Screening crystals that contain barium for a chosen Young's modulus

Among 11 crystals that contain barium, I want the one whose Young's modulus comes to 36.16 GPa within 6.00 GPa. The Young's modulus is calculated with MACE-MPA-0 in MACE 0.3.16, candidate by candidate.

From earlier calculations I already have the mean nearest-neighbour distance of each candidate:

```
candidate     structure  mean nearest-neighbour distance (Å)
Ba10Al10InSn       Pmm2                                3.189
BaGe2PbO6         Fm-3m                                2.138
Ba2CoAgAs2         Pmm2                                2.773
BaCo2AsPO8           R3                                1.809
BaCd3Te4          Pm-3m                                3.224
BaNa2S2           P-3m1                                2.915
BaTiAl2O6        P2_1/m                                1.873
Ba4S3O            Pm-3m                                3.146
BaHf2SnO6        P4/mmm                                2.253
BaSrSb4O12         P2/m                                2.090
Ba2ZnSeO6         Fm-3m                                2.100
```

For crystals that contain barium, earlier results suggest that the Young's modulus is mostly lower where the mean nearest-neighbour distance is larger. I pick candidates on that basis. I start with Ba2ZnSeO6: 110.96 GPa. Too high, so next a crystal with a larger mean nearest-neighbour distance: Ba2CoAgAs2, at 2.773 Å. It gives 65.23 GPa. Taking the last two results as a straight line, the target lies at a mean nearest-neighbour distance near 3.201 Å, so I calculate Ba10Al10InSn (3.189 Å) next: 45.98 GPa. Too high. I switch to a larger mean nearest-neighbour distance, choosing BaCd3Te4 at 3.224 Å: 40.26 GPa. This is the crystal I was looking for, and the search ends after four runs.